Among 10 crystals of space group P4/mmm that contain oxygen, which one reaches a density of 7.404 g/cm³ within 0.100 g/cm³? PBE+rVV10L calculations in VASP 6.6.1 test one candidate at a time.

The mean atomic mass of each candidate is already known:

| candidate | mean atomic mass (u) |
|---|---|
| NaGaO2 | 31.2 |
| KLaHf2O6 | 63.1 |
| Ba3ZrHf2O9 | 66.9 |
| KScHf2O6 | 53.7 |
| HfTiPb2O6 | 73.7 |
| NaInO | 51.3 |
| Ba3Hf2PbO9 | 74.7 |
| Ba2TaGaO6 | 62.1 |
| LiGaO2 | 27.2 |
| ZrTiPb2O6 | 64.9 |

The search is guided by a trend seen in earlier results for crystals of space group P4/mmm that contain oxygen: where the mean atomic mass is higher, the density is mostly higher as well.

1. Starting with HfTiPb2O6, the result is 9.230 g/cm³.
2. The value is too high. With a lower mean atomic mass of 53.7 u, KScHf2O6 is next and gives 6.684 g/cm³.
3. A straight line through the two latest results gives about 59.4 u for the mean atomic mass. The nearest candidate left, Ba2TaGaO6 at 62.1 u, gives 7.583 g/cm³.

After three runs, no crystal has been found. The results and the guiding rule place the mean atomic mass of the wanted crystal between 53.7 u and 62.1 u. None of the remaining candidates has a mean atomic mass in this interval. The nearest value, 7.583 g/cm³, belongs to Ba2TaGaO6.